The task is to find the pressure at which ScInN2 (R-3m) has a lattice parameter c of 15.46 Å, within 0.01 Å, using PBEsol in VASP. Calculations are available only at the following settings: 0, 2, 4 and 8 GPa.

The run at 0 GPa comes first and gives 15.57 Å. It is known that pressure usually shortens the lattice parameters. As the value is too high, the search moves to 2 GPa and obtains 15.51 Å.

A straight line through the two latest runs gives about 3.7 GPa. Rounded to the nearest setting, 4 GPa, the run yields 15.46 Å. This is within the tolerance, which ends the search after three runs.